## Reaching a target mean nearest-neighbour distance in W3MoS8 (Imm2) by adjusting the pressure

Using r2SCAN+D3(BJ) in VASP, we look for the pressure that brings the mean nearest-neighbour distance of W3MoS8 (Imm2) to 2.3801 Å, with a tolerance of 0.0010 Å. The available settings are limited to 0, 2, 4 and 8 GPa.

We start at 4 GPa and get 2.3908 Å.

Our current value is too high, and pressure usually brings the atoms closer together. The search therefore moves to 8 GPa, which gives 2.3805 Å. That does it: 8 GPa gives 2.3805 Å, close enough to the target of 2.3801 Å. In all, we made two runs.